Which of 14 crystals that contain niobium has a density of 7.2 g/cm³, within 0.2 g/cm³? Candidates are calculated one by one with r2SCAN in VASP 6.6.1. Mean atomic mass, already available, per candidate:

```
candidate	structure	mean atomic mass (u)
Sr2ScNbO6	I4/m	40.91
KSrZrNbO6	F-43m	40.68
Nb2V2CN3	Imm2	42.72
Nb2VN3	P-6m2	46.46
ZrTiNb2N4	I-4m2	47.62
TaNbMo4P6	Cm	70.29
K3TaNb2O9	Amm2	41.87
ZrHfNb4C2N4	C2/m	60.12
Ta3NbAl4O16	Immm	41.65
TaNb5CN2	Cm	76.17
Ti3NbO8	P2/m	30.37
Ti2TaNbCu2Ru2	Pmm2	87.35
NbAlPb2O6	Amm2	63.03
TiTaNb2Ni8	R3m	73.68
```

Earlier results for crystals that contain niobium show that a higher mean atomic mass mostly comes with a higher density. This guides the choice of candidate.

1. First candidate: Ti2TaNbCu2Ru2. Density: 9.7 g/cm³.
2. The result is above target, so NbAlPb2O6, with a lower mean atomic mass of 63.03 u, is next. It gives 8.5 g/cm³.
3. Linear estimate: mean atomic mass near 36.68 u. KSrZrNbO6, at 40.68 u, is nearest among those left and gives 5.0 g/cm³.
4. The last two points, joined by a straight line, reach the target at mean atomic mass ≈ 54.73 u. Next ZrHfNb4C2N4 (60.12 u): 8.8 g/cm³.
5. A straight line through the last two results puts the target at a mean atomic mass of about 51.93 u. Closest remaining: ZrTiNb2N4 (47.62 u), giving 7.3 g/cm³.

Target met. This crystal ends the search after five runs.